Which of 16 crystals that contain tellurium has a density of 5.76 g/cm³ within 0.20 g/cm³ is determined by PET-OMat-S calculations in UPET 0.3.1, one candidate at a time. Known values of the mean atomic mass for the candidates:

```
candidate	structure	mean atomic mass (u)
GaIn2Te3	C2/m	113.7
SnPb2TeS2	Immm	120.8
Zn5CuTe6	P3m1	96.3
Cd6TeSeS4	P3m1	84.1
MnCoTe2	P-3m1	92.3
Mg2Zn2Te3S	Pmm2	74.3
Co3Sn2TeSe	R3m	88.7
AsTe3	R3m	114.4
LiAlTe2	R3m	72.3
Au2Ge2Te5	P-3m1	130.8
Mg5TeS4	I-4m2	37.7
MoTeO4	Cmmm	47.9
Fe2TeSe3	Pm	79.4
MnGeSb2TeSe4	Cm	90.5
GeSn2TeSe3	P1	96.4
CdTe	wurtzite	120.0
```

The choice is guided by earlier results for crystals that contain tellurium: where the mean atomic mass is higher, the density is mostly higher as well. The density of Zn5CuTe6, the first candidate, comes out as 5.54 g/cm³. The result is too low. Next is GeSn2TeSe3, whose mean atomic mass is higher (96.4 u), giving 5.63 g/cm³. This lies within tolerance, so this crystal is the one sought.